With r2SCAN in VASP, the volume per atom of 11 crystals that contain nickel is calculated in turn to find one within 0.300 Å³ of 12.122 Å³.

Known values of mean atomic mass for the candidates:

\begin{tabular}{lr}
\hline
candidate & mean atomic mass (u) \\
\hline
TaVNi6 (P2\_1/m) & 73 \\
Ni3Cu3Si2 (Pmm2) & 53 \\
Ni3Sn2Bi2 (Cm) & 119 \\
Cr3NiAs4 (P-3m1) & 64 \\
Ti3NiRh2 (P-3m1) & 68 \\
Al3Ni4Pt (Im-3m) & 64 \\
Al2NiCu (P4/mmm) & 44 \\
NiCu2Ag3Sb2 (R3m) & 94 \\
FeCoNi2 (P4/mmm) & 58 \\
NiAu3Sn4 (P2/m) & 141 \\
In3CoNi2 (Cmmm) & 87 \\
\hline
\end{tabular}

In earlier results for crystals that contain nickel, mean atomic mass and volume per atom mostly rise together, a higher mean atomic mass coming with a larger volume per atom. The next candidate is chosen accordingly.

The search starts with Cr3NiAs4: 16.418 Å³. This is above the target. A candidate with a lower mean atomic mass should help, and Al2NiCu has one, at 44 u. Its result is 12.260 Å³. This crystal is the one looked for, found after two runs.